Let us find, among 15 crystals of space group P-4m2, one whose volume per atom is 31.2 Å³ within 0.8 Å³. We calculate the candidates one by one with PET-OMAD-S in UPET.

Each candidate's mean atomic mass is known in advance and listed here.

```
candidate    mean atomic mass (u)
Cd3HgTe4                    131.0
Cd2TeSe                     107.8
CsBaInP2                     89.4
InB3P4                       33.9
HfTiO4                       48.4
In4Sb3As                    112.4
CsKNa2Se2                    62.7
K2Ge2Br3Cl3                  57.0
Na2InAgP2                    55.1
In3CuAs2Se2                  89.5
Hf2Ni2GeSn                  111.0
Ca2Sn3Pb3                   132.2
In4SbP2N                     82.1
GaInAsP                      72.6
SiGe2C                       46.3
```

To choose the next candidate, we use a trend from earlier results for crystals of space group P-4m2: where the mean atomic mass is higher, the volume per atom is mostly larger too. First up is In3CuAs2Se2, with a result of 26.1 Å³. Since the result is too low, Cd2TeSe comes next. Its mean atomic mass of 107.8 u is higher. The calculation gives 31.1 Å³. The result is close enough, so the search can stop here with this crystal.